Selection from boron-doped crystals by maximum gap near the Fermi level

This search looked among 11 boron-doped crystals for one with a maximum gap near the Fermi level of 2.52 eV, within 0.20 eV, calculating one candidate after another with HSE06 in the unnamed code.

The table below lists the change in volume per atom of each candidate, taken from earlier calculations.

```
candidate  crystal structure                     defect  change in volume (%)
In2Ge2O7                C2/m  B-doped, cell of 33 atoms                 −3.17
Y2Si2O7               P2_1/m  B-doped, cell of 44 atoms                 −1.10
GaP              zinc blende  B-doped, cell of 54 atoms                 −1.86
InAs             zinc blende  B-doped, cell of 32 atoms                 −4.29
Ge                  P6_3/mmc  B-doped, cell of 48 atoms                 −2.13
GeS2                    Fdd2  B-doped, cell of 36 atoms                 −1.37
Sc2Ge2O7                C2/m  B-doped, cell of 33 atoms                 −3.06
InCuSiSe4                I-4  B-doped, cell of 35 atoms                 −1.55
SiN2                    Pa-3  B-doped, cell of 48 atoms                 −0.99
In2Si2O7                C2/m  B-doped, cell of 44 atoms                 −1.36
ZrSiO4              I4_1/amd  B-doped, cell of 48 atoms                 −1.20
```

For boron-doped crystals, a larger change in volume per atom had mostly gone with a larger maximum gap near the Fermi level in earlier results, and this was used to decide which candidate to try. The first candidate was B-doped InCuSiSe4, with a maximum gap near the Fermi level of 2.09 eV. Since the value fell short of the target, B-doped In2Si2O7, with its larger change in volume per atom of −1.36 %, was taken next, giving 2.44 eV. This crystal met the target within the tolerance, so the search ended here.